# The minimum direct gap of crystals that contain magnesium and a search for a chosen value

Here we search 10 crystals that contain magnesium for one whose minimum direct gap comes to 2.1 eV within 0.1 eV. Calculations with PBE in FLEUR are run for one candidate at a time. Before these calculations, the structures had been relaxed with another method, PBEsol. The table below gives the known mean atomic mass of each candidate.

```
candidate           mean atomic mass (u)
MgI2 (P6_3/mmc)                    92.70
Mg3NCl3 (Pm-3m)                    27.61
MgCdSe2 (R-3m)                     73.66
MgZnO2 (P4/mmm)                    30.42
Mg2TiO4 (spinel)                   22.92
MgZn6O7 (C2/m)                     37.76
MgTiBi2O6 (R-3)                    58.61
MgS (zinc blende)                  28.18
Mg2HfSnO6 (P4/mmm)                 44.18
MgCdTe2 (I-42d)                    97.98
```

Earlier results for crystals that contain magnesium show that those with a higher mean atomic mass mostly have a smaller minimum direct gap. We used this to guide our choice of candidates. We begin the search with Mg2TiO4 and obtain a minimum direct gap of 4.5 eV. That is too high. The next candidate should have a higher mean atomic mass, so we choose MgCdSe2, with 73.66 u, and obtain 0.8 eV. From a linear estimate based on the last two results, a mean atomic mass of about 55.83 u should reach the target. The best match left is MgTiBi2O6, at 58.61 u, which gives 2.5 eV. At this point the search comes to an end. The rule and the results so far call for a mean atomic mass between 58.61 u and 73.66 u, but every candidate still untried lies outside that range. The closest value obtained was 2.5 eV, for MgTiBi2O6.